**Target density for Ba3SrNb2O9 (P6_3/mmc) and the pressure that yields it**

This entry searches for the pressure at which Ba3SrNb2O9 (P6_3/mmc) has a density of 5.63 g/cm³, within 0.02 g/cm³. All runs use PBE in Quantum ESPRESSO. Runs are available only at 0, 2, 4 and 6 GPa.

The first run is at 0 GPa. It gives 5.40 g/cm³. The value so far is too low. Since pressure raises the density, the next setting is 2 GPa. It gives 5.52 g/cm³. A straight line through the two latest runs meets the target at about 3.8 GPa. At 4 GPa, the nearest setting, the run gives 5.64 g/cm³. That is close enough to 5.63 g/cm³. Search done after three runs.